A target band gap among crystals that contain magnesium

There are 13 crystals that contain magnesium to choose from, and the target is a band gap of 0.922 eV, within 0.080 eV. Each candidate gets its own LDA calculation in GPAW. Before these calculations, the crystal structures had been relaxed with PBEsol. For every candidate, the mean atomic mass is known in advance, as follows.

| candidate | mean atomic mass (u) |
|---|---|
| MgSnN2 (Pna2_1) | 42.8 |
| Mg7CdTe2S6 (P3m1) | 45.6 |
| MgZnO2 (P4mm) | 30.4 |
| Mg2C (antifluorite) | 20.2 |
| MgZn3O4 (Cm) | 35.6 |
| SrMgF4 (P4/mmm) | 31.3 |
| MgZnCdO3 (P3m1) | 41.7 |
| MgHg3O4 (Pm) | 86.3 |
| MgVO3 (Cmcm) | 24.6 |
| MgCd3 (P6_3/mmc) | 90.4 |
| MgAg2GeTeS3 (Cc) | 67.1 |
| MgZnHg2Se4 (Pmm2) | 100.8 |
| BaMgAg2P2O8 (P-3m1) | 40.5 |

Among crystals that contain magnesium, a higher mean atomic mass has mostly gone together with a smaller band gap in earlier results, and that pattern guides the search. A calculation for MgVO3 opens the search and yields 0.546 eV. Below the target, then. Next in line is Mg2C, chosen for its lower mean atomic mass of 20.2 u, and it gives 0.909 eV. That matches the target of 0.922 eV, so this crystal is the one sought.